## A search over biaxial strain in the (001) plane for the wanted mean nearest-neighbour distance of IrWO5 (Amm2)

The goal is a mean nearest-neighbour distance of 1.872 Å for IrWO5 (Amm2), within 0.002 Å. We look for the biaxial strain in the (001) plane that gives it. The runs use PBEsol in CP2K. Nothing between the listed points is computed. The available settings are -1.6, -0.8, 0, +0.8 and +1.6 %.

Start with 0 %. The value comes out at 1.881 Å. Right now we are too high. From physics, stretching a crystal usually moves its atoms apart. So the next run should use -0.8 %. That run gives 1.871 Å. This meets the target 1.872 Å within the tolerance. No more runs are needed. Between the runs, interpolation gives about -0.720 % for a value of exactly 1.872 Å.